The question was at which strain along [0001] under uniaxial stress the uniaxial stress of CdPbTeSe (R3m) reached 0.336 GPa, within 0.080 GPa. I answered it with calculations using r2SCAN in VASP 6.6.1. Only the settings -1.6, -0.8, +0.8 and +1.6 % were available for runs, so I could not check anything in between.

I started at -1.6 %, which gave -0.765 GPa. Since more stretching needs more tensile stress and the current value was too low, the next run went to +0.8 %. That run gave 0.377 GPa.

With that run inside the tolerance, the search was complete after two runs. An interpolation between the calculated points gave about +0.714 % for exactly 0.336 GPa.